Among 13 crystals that contain scandium, one is wanted with an elastic constant C33 of 57 GPa, give or take 10 GPa. The elastic constant C33 comes from MACE-MPA-0 calculations in MACE 0.3.16, run for one candidate at a time. For each candidate, the volume per atom is known from earlier calculations:

```
candidate   structure  volume per atom (Å³)
LaScFeBiO6         R3                 13.36
Sc2AlGa3P6       P31m                 22.76
ScAlGaBiO6         R3                 11.31
ScNbSi2O8       I-4m2                 10.84
Ba2ScTaO6      P4/mmm                 14.50
ScAlN2           R-3m                  9.98
LaSc3O6            R3                 13.00
Sc2PtSnO6       P-6m2                 13.22
Y2ScAlN4         R-3m                 12.31
ScHf4AlN2       P-6m2                 16.53
ScFeO3            R32                 11.40
CaScSi         P4/nmm                 24.23
Sr2ScTaO6      P4/mmm                 13.72
```

In earlier results for crystals that contain scandium, the ones with a larger volume per atom mostly had a lower elastic constant C33. This serves as a guide for the search. A first calculation for ScHf4AlN2 yields an elastic constant C33 of 232 GPa. Since the result is above the target, a crystal with a larger volume per atom comes next. Sc2AlGa3P6, at 22.76 Å³, gives 108 GPa. Too high. Moving to a larger volume per atom, the next choice is CaScSi (24.23 Å³), which yields 57 GPa. So this is the crystal in question, and the search stops after three runs.